**Target density of AlF3 (ReO3 type): scan over biaxial strain in the (001) plane**

This search looked for the biaxial strain in the (001) plane at which AlF3 (ReO3 type) had a density of 3.157 g/cm³, within 0.008 g/cm³. All runs used PET-MAD-S 1.6 in UPET. Runs were limited to -3, -2, -1 and 0 %, and the answer was sought among these settings only.

A first run was made at −2 %. It gave 3.100 g/cm³.

The result was too low, and it is known that stretching a crystal usually lowers its density. The search therefore moved to −3 %, which gave 3.155 g/cm³.

This was close enough to the target, and we stopped the search at that point.